Which of 9 sheets that contain molybdenum has an ionisation energy of 5.15 eV, to within 0.04 eV? To answer this, the ionisation energy is calculated candidate by candidate with LDA, using GPAW 26.7.0. As a preliminary step, the crystal structures had been relaxed with PBE+D3(BJ), and these structures were then used unchanged. The starting point is the band gap of the candidates, taken from earlier calculations and given in the following table.

```json
[
  {"candidate": "WMoO4", "form": "2 layers", "band gap (eV)": 0.9},
  {"candidate": "WMo2Se2S4", "form": "single layer", "band gap (eV)": 1.7},
  {"candidate": "WMoSe4", "form": "3 layers", "band gap (eV)": 0.9},
  {"candidate": "W2MoS6", "form": "single layer", "band gap (eV)": 1.9},
  {"candidate": "WMoS4", "form": "3 layers", "band gap (eV)": 0.9},
  {"candidate": "MoS2", "form": "single layer", "band gap (eV)": 1.8},
  {"candidate": "WMoTeSe3", "form": "2 layers", "band gap (eV)": 1.1},
  {"candidate": "W3MoS8", "form": "single layer", "band gap (eV)": 1.8},
  {"candidate": "MoSe2", "form": "5 layers", "band gap (eV)": 0.8}
]
```

In earlier results for sheets that contain molybdenum, those with a larger band gap have mostly shown a higher ionisation energy too, and the selection of candidates relies on this.

The first candidate is W3MoS8, for which the ionisation energy comes out as 6.00 eV. To bring the value down toward the target, a crystal with a smaller band gap is chosen next: WMoO4, at 0.9 eV, which gives 6.70 eV. The calculation for WMoO4 does not follow the rule of thumb and leaves the value further from the target. The band gap is therefore not the sole factor, and the search continues. Because the last result is too high, we move to MoSe2, whose band gap of 0.8 eV is smaller. The calculation yields 5.18 eV. This lies within the tolerance around the target of 5.15 eV, so this crystal is the one sought, found after three runs.